## Copper-doped crystals screened for a given substitution energy

The question was which of 9 copper-doped crystals would give a substitution energy of 2.042 eV, with a tolerance of 0.100 eV. Candidates were calculated one after the other with PBE in VASP 6.6.1.

The table below gives the distance to the site's neighbours for each candidate, taken from calculations made earlier.

| candidate | crystal structure | defect | mean distance to neighbours (Å) |
|---|---|---|---|
| CoP3 | Im-3 | Cu-doped, cell of 32 atoms | 2.337 |
| Mg2ZnCdS4 | I-42m | Cu-doped, +1.2% biaxial strain in the (001) plane, cell of 32 atoms | 2.334 |
| Mg2Mn2N | Cmmm | Cu-doped, cell of 30 atoms | 2.882 |
| Ta2Al5Ag | P4/mmm | Cu-doped, cell of 32 atoms | 2.802 |
| Mg3Au | P6_3/mmc | Cu-doped, cell of 32 atoms | 2.910 |
| Fe3Co2Ni | P-3m1 | Cu-doped, cell of 36 atoms | 2.480 |
| HfAl2CdO6 | P-3m1 | Cu-doped, cell of 40 atoms | 2.188 |
| CaPt2 | cubic Laves | Cu-doped, cell of 24 atoms | 2.659 |
| Mn2Ni3Pd3 | P-4m2 | Cu-doped, cell of 32 atoms | 2.690 |

For copper-doped crystals, earlier results had shown that the distance to the site's neighbours and the substitution energy mostly moved in opposite directions, with a larger distance to the site's neighbours giving a lower substitution energy. We relied on this when choosing.

1. Cu-doped Mg2Mn2N was taken first, and its substitution energy came out at -1.183 eV.
2. Since the value was too low, the next candidate had a smaller distance to the site's neighbours. This was Cu-doped HfAl2CdO6, with a distance to the site's neighbours of 2.188 Å, and it gave 2.027 eV.

With this result close enough to 2.042 eV, the search among the crystals was complete.